**A search through crystals that contain boron for a wanted effective electron mass**

This part of the report searches 14 crystals that contain boron for one with an effective electron mass of 0.39 mₑ, within 0.01 mₑ, and the effective electron mass of each candidate is calculated in turn with GLLB-SC in GPAW 26.7.0. The geometries were not relaxed as part of these calculations, but had been relaxed beforehand with r2SCAN. The minimum direct gap of each candidate is already known from earlier calculations and is listed in the table below.

```
candidate    structure  minimum direct gap (eV)
Al3B5N8             Cm                    5.576
AlInB2N4            Pm                    2.086
B3As2N            Imm2                    0.944
GaBN2             P3m1                    4.549
LiBO2           P2_1/c                    9.751
Ga7BN8              Pm                    3.591
B4SbAsP2          Pmm2                    1.150
BAs        zinc blende                    3.858
BP         zinc blende                    4.096
B3SbAs2           Imm2                    1.777
B2PN             P-4m2                    0.796
BN         zinc blende                   11.339
B6P               R-3m                    3.819
Ga2BP3            Imm2                    1.782
```

Since earlier results for crystals that contain boron show that a larger minimum direct gap generally comes with a larger effective electron mass, this was used as a guide in the search.

1. The search begins with Al3B5N8, for which the calculation gives 0.43 mₑ.
2. Since the result is too high, I chose a crystal with a smaller minimum direct gap next, namely GaBN2 (4.549 eV), and it gives 0.47 mₑ.
3. Contrary to the rule of thumb, the result for GaBN2 went away from the target, showing that the minimum direct gap is not all that counts, and so the search carries on. Because the last result is too high, AlInB2N4 was taken next, as its minimum direct gap of 2.086 eV is smaller, and the calculation gives 0.39 mₑ.

With a result of 0.39 mₑ, AlInB2N4 meets the target of 0.39 mₑ, and the search was completed in three runs.